To find the share of N replaced by P giving AlBN2 (P-4m2) a mean nearest-neighbour distance of 1.6795 Å (tolerance 0.0200 Å), a series of PBEsol calculations was carried out in VASP 6.6.1. The settings open to calculation are limited to 0, 25, 50, 75 and 100 %.

The search begins at 100 %, which gives 2.1104 Å. A value above the target from the first run, taken at an end of the range, leaves only one direction open. Next in that direction is 50 %, with a result of 1.8021 Å.

On a linear estimate from the two latest runs, the target lies near 30 %. The nearest setting is 25 %, giving 1.7439 Å. Still short of the target, though in the right direction. Going further, to 0 %, gives 1.6926 Å. That is close enough to the target of 1.6795 Å, and the search stops after four runs.

For reference, the runs are summarised here in the sequence in which they were made.

```
share replaced (%)  mean nearest-neighbour distance (Å)
100                                              2.1104
50                                               1.8021
25                                               1.7439
0                                                1.6926
```